Which of the films that contain rhodium has the wanted density of states near the Fermi level?

Using VASP 6.6.1 with r2SCAN, candidates from 13 films that contain rhodium are calculated one by one until the density of states near the Fermi level matches 0.28 states/eV per atom within 0.04 states/eV per atom.

Known from earlier calculations, the mean nearest-neighbour distance of each candidate is given in the following table.

```
candidate,crystal structure,film,mean nearest-neighbour distance (Å)
Al3NiPtRh(110),P4mm,8.3 Å,2.4940
RhRu2(001),C2/m,6.1 Å,2.6004
Zr2Rh(101),I4/mcm,10.5 Å,2.6817
RhGe(001),Pnma,6.5 Å,2.4362
RhRu(001),C2/m,16.5 Å,2.6190
YRh2Si2(100),I4/mmm,6.0 Å,2.4889
LaRhGe3(100),I4mm,6.6 Å,2.5833
RhW(100),Pmma,6.6 Å,2.6550
Al2RhIr(110),P4/mmm,10.5 Å,2.5374
RhPb2(101),I4/mcm,4.4 Å,2.7460
NbRh(110),P4/mmm,10.0 Å,2.7320
BaRh2As2(101),I4/mmm,11.5 Å,2.5796
LiRh2As(110),Heusler,4.1 Å,2.5252
```

To pick the next candidate, we use a trend seen in earlier results for films that contain rhodium: a larger mean nearest-neighbour distance mostly comes with a higher density of states near the Fermi level.

The search begins with Al2RhIr(110), whose density of states near the Fermi level is 0.35 states/eV per atom. The result is too high, so the search moves to a smaller mean nearest-neighbour distance. For LiRh2As(110), with 2.5252 Å, the value is 0.64 states/eV per atom. Against the rule of thumb, LiRh2As(110) takes the result further from the target. Clearly mean nearest-neighbour distance is not the only factor, and the search continues. With the value above the target, YRh2Si2(100) is chosen for its smaller mean nearest-neighbour distance of 2.4889 Å. It yields 0.55 states/eV per atom. With the value above the target, RhGe(001) is chosen for its smaller mean nearest-neighbour distance of 2.4362 Å. It yields 0.30 states/eV per atom. That is close enough to 0.28 states/eV per atom: RhGe(001) gives 0.30 states/eV per atom, and four runs were needed.